### Searching among crystals that contain tin for a target minimum direct gap

Which of the 9 crystals that contain tin reaches a minimum direct gap of 0.30 eV, within 0.07 eV? The candidates are calculated in turn with PBEsol, using VASP 6.6.1. The geometries entering these calculations come from an earlier relaxation with PBE.

The following table gives the known mean atomic mass of every candidate.

```json
[
  {"candidate": "Cs2RbSn3I9", "structure": "P-3m1", "mean atomic mass (u)": 123.30},
  {"candidate": "Si7Sn", "structure": "Pmm2", "mean atomic mass (u)": 39.41},
  {"candidate": "GeSnO4", "structure": "I4_1/a", "mean atomic mass (u)": 42.56},
  {"candidate": "SnAs2S4", "structure": "Pnma", "mean atomic mass (u)": 56.68},
  {"candidate": "BaSnO2F2", "structure": "R3m", "mean atomic mass (u)": 54.34},
  {"candidate": "SrCaSn", "structure": "Pnma", "mean atomic mass (u)": 82.14},
  {"candidate": "Si3SnO8", "structure": "Pmm2", "mean atomic mass (u)": 27.58},
  {"candidate": "Ti2Sn3O10", "structure": "P-42_1m", "mean atomic mass (u)": 40.79},
  {"candidate": "Mg2SnO4", "structure": "spinel", "mean atomic mass (u)": 33.05}
]
```

The choice is guided by earlier results for crystals that contain tin, which show that those with a higher mean atomic mass mostly have a smaller minimum direct gap.

The first candidate is Mg2SnO4, and its minimum direct gap comes out as 1.83 eV.

Since the value lies above the target, SrCaSn follows, with its higher mean atomic mass of 82.14 u. It yields 0.31 eV.

The result falls within the tolerance, and the search among the crystals stops here after two runs.